Calculations with GPAW at the PBE level are applied to 12 crystals that contain aluminium, one at a time, to find a crystal whose volume per atom is 13.1 Å³ within 0.5 Å³.

The mean atomic mass of every candidate is already known and is listed in the following table.

<table>
<tr><th>candidate</th><th>structure</th><th>mean atomic mass (u)</th></tr>
<tr><td>AlPt</td><td>P2_13</td><td>111.0</td></tr>
<tr><td>AlCuAg</td><td>P3m1</td><td>66.1</td></tr>
<tr><td>Al3Ge2</td><td>P4/mbm</td><td>45.2</td></tr>
<tr><td>YScAlInO6</td><td>R3</td><td>37.2</td></tr>
<tr><td>Al2Mo</td><td>P4/mmm</td><td>50.0</td></tr>
<tr><td>La2AlAgAu4</td><td>R-3m</td><td>150.1</td></tr>
<tr><td>ScAl2InN4</td><td>I-4</td><td>33.7</td></tr>
<tr><td>AlGaSbAs</td><td>Pm</td><td>73.3</td></tr>
<tr><td>TiNbAl2Ni4</td><td>P4/mmm</td><td>53.7</td></tr>
<tr><td>Mg2TaAlO6</td><td>P4/mmm</td><td>35.3</td></tr>
<tr><td>GaAl3As4</td><td>P2/m</td><td>56.3</td></tr>
<tr><td>Cr3AlN</td><td>Pm-3m</td><td>39.4</td></tr>
</table>

The choice of candidates was guided by earlier results for crystals that contain aluminium, in which a higher mean atomic mass is mostly accompanied by a larger volume per atom.

1. Al3Ge2 is taken as the first candidate and yields 18.2 Å³.
2. Because the last value is too high, ScAl2InN4 is chosen next for its lower mean atomic mass of 33.7 u, yielding 12.8 Å³.

The crystal thus satisfies the requirement, and the search concluded after two runs.